Zn2NiPd (P4/mmm): search over strain along [110] under uniaxial stress for a target density of states near the Fermi level

Calculations with PBE in FLEUR were used to find the strain along [110] under uniaxial stress that brought the density of states near the Fermi level of Zn2NiPd (P4/mmm) to 0.400 states/eV per atom, within 0.005 states/eV per atom. We could run the calculations at -1.6, -0.8, 0, +0.8 and +1.6 %, and at no other settings.

Run 1 was made at 0 % and gave 0.422 states/eV per atom. Too high. With only one point the direction was not known, so a second run followed at -0.8 %, giving 0.465 states/eV per atom. Since the last step had gone the wrong way, a run on the other side, at +0.8 %, was made next. It gave 0.401 states/eV per atom. At +0.8 % the value was 0.401 states/eV per atom, close enough to 0.400 states/eV per atom. The search ended after three runs.